At which biaxial strain in the (0001) plane does the mean nearest-neighbour distance of Li6ZnCd (R-3m) come to 2.710 Å, within 0.003 Å? Calculations with PBEsol in Quantum ESPRESSO 7.5 are used to answer this. Runs can be performed at -3.6, -2.4, -1.2 and 0 %, and at no other setting.

Run 1 is made at 0 % and gives 2.747 Å.

It is known that stretching a crystal usually moves its atoms apart. As the value was too high, the search moved to −2.4 %, and the result was 2.711 Å.

This meets the target within the tolerance. In total, two runs were needed.